The task was to set the share of O replaced by S so that Al2CO (R3m) had a lattice parameter c of 15.18 Å, within 0.10 Å. Calculations with PBEsol in GPAW 26.7.0 answered it. Runs were possible only at 0, 50, 75 and 100 %.

The search began at 75 %, which gave 18.02 Å.

The value lay above the target. One run could not tell us which way to move. At 100 %, we got 18.05 Å.

The last step went the wrong way. We crossed to the other side, to 50 %. It gave 17.93 Å.

We had moved the right way, though not enough. A run at 0 % gave 15.15 Å.

That fell within the tolerance. No further run was needed.

An interpolation between the runs placed exactly 15.18 Å at about 0.5 %.